The strain along [100] under uniaxial stress at which the mean nearest-neighbour distance of Y4AlPd4Bi (P4/m) reaches 2.828 Å, within 0.001 Å, was sought by calculations at the PW91 level with SIESTA 5.4.2. Calculations can be performed only at the following settings: -3, -1.5, 0, +1.5 and +3 %.

The first run, at +3 %, gave 2.857 Å.

A value that is too high has been obtained up to this point. Since stretching a crystal usually moves its atoms apart, the setting 0 % is selected next, and the result is 2.854 Å.

As the last step fell short in the correct direction, the next run was performed at -1.5 %. It gave 2.841 Å.

The last two results, joined by a straight line, place the target at about -3.0 %. At -3 %, the nearest setting available, 2.828 Å was obtained.

The tolerance is met, and the search is concluded with four runs in total.